The aim here is to find, among 14 films that contain phosphorus, one with an electron affinity of 3.5 eV to within 0.1 eV. Each candidate is calculated in turn using r2SCAN in VASP.

For reference, the following table lists the band gap of each candidate, taken from earlier calculations.

| candidate | crystal structure | film | band gap (eV) |
|---|---|---|---|
| PdP2(100) | C2/c | 5.9 Å | 0.2 |
| In3As2P(100) | I-4m2 | 4.3 Å | 1.8 |
| AlIn2P2N(11-20) | P3m1 | 7.7 Å | 1.2 |
| Ga2PN(11-20) | P3m1 | 5.3 Å | 1.3 |
| Na3PN2O6(010) | Imm2 | 10.5 Å | 2.8 |
| AlIn2P3(010) | Cc | 7.0 Å | 1.9 |
| CaCuP(11-20) | P6_3/mmc | 4.0 Å | 1.2 |
| AlGaIn2P4(010) | Cm | 6.0 Å | 0.9 |
| Al2InPN2(11-20) | P3m1 | 5.2 Å | 0.8 |
| Al4SbAs2P(11-20) | P3m1 | 8.2 Å | 1.6 |
| Ag3PS4(100) | Pmn2_1 | 7.5 Å | 2.4 |
| NaSnP(11-20) | P6_3mc | 3.9 Å | 1.0 |
| Ga2SbP(11-20) | P3m1 | 6.1 Å | 0.6 |
| CdGeP2(110) | I-42d | 8.1 Å | 1.1 |

Earlier work on films that contain phosphorus suggests a helpful rule for them: where the band gap is larger, the electron affinity is mostly smaller. This guides the choice. Starting with AlIn2P2N(11-20), the calculation gives 4.3 eV. Too high, so a larger band gap is called for. The next choice is AlIn2P3(010), at 1.9 eV, and it yields 3.7 eV. The last two results, joined by a straight line, suggest a band gap of about 2.1 eV. The closest remaining match is Ag3PS4(100), with 2.4 eV, giving 3.5 eV. That makes it the crystal the search was after, and it ends after three runs.